# Controlling the surface energy of ZrSiC2 (R3m) through the thickness of a film with (11-20) faces

We searched for the thickness of a film with (11-20) faces that brought the surface energy of ZrSiC2 (R3m) to 1.34 J/m², within 0.02 J/m², using PBE calculations performed with Quantum ESPRESSO. The grid of settings comprised 5, 6.6, 8.3 and 9.9 Å only.

At 5 Å, the initial calculation yielded 1.56 J/m².

A value that was too high came from the first run, which used an extreme setting. The remaining settings all lay on one side, so 6.6 Å was taken next, with a result of 1.33 J/m².

The result met the target of 1.34 J/m² within the tolerance, so no further runs were made.